The aim of this series of runs is to find the strain along [001] under uniaxial stress at which the volume per atom of Fe3Pt2Re3 (Amm2) reaches 12.946 Å³, within 0.010 Å³. Each run is a PBEsol calculation in VASP 6.6.1. Runs can be carried out at -4.5, -3, -1.5 and 0 % and at no other settings.

The first run, at 0 %, gives 13.185 Å³. The value so far was too high, and since stretching a crystal usually gives it more volume, the search moved to -1.5 %, which gave 13.099 Å³. According to a linear estimate based on the last two runs, the target is reached at about -4.2 %. The nearest available setting is -4.5 %, where the result is 12.950 Å³. This is within the tolerance of the target, so the search ended here after three runs.